Among 9 crystals that contain arsenic, the task is to find one with a longitudinal speed of sound of 5.2 km/s, within 0.1 km/s. The longitudinal speed of sound is calculated with MACE-MPA-0 in MACE 0.3.16, one candidate at a time. The following table gives the mean atomic mass of every candidate. These values are known beforehand.

| candidate | structure | mean atomic mass (u) |
|---|---|---|
| Mg3AsP | P-3m1 | 36 |
| CaZn2SbAs | P3m1 | 74 |
| In4AsP3 | P-43m | 78 |
| In5AsP4 | I-4m2 | 77 |
| Ba3Zn3As2TeO14 | P321 | 48 |
| Al3InSbAs2P | Pmm2 | 62 |
| Mn4Bi3As | P-6m2 | 115 |
| AlGaIn2Sb2As2 | Fmm2 | 90 |
| Ni2As | P-62m | 64 |

The selection is guided by a trend seen in earlier results for crystals that contain arsenic: a higher mean atomic mass mostly comes with a lower longitudinal speed of sound.

The first candidate is CaZn2SbAs, and its longitudinal speed of sound comes out at 3.9 km/s. The result is below the target. We therefore move to a crystal with a lower mean atomic mass, namely Ba3Zn3As2TeO14 (48 u), which gives 4.7 km/s. Since the value is too low, the next choice is Mg3AsP, with a lower mean atomic mass of 36 u. The result is 5.2 km/s. This is the crystal the search was looking for.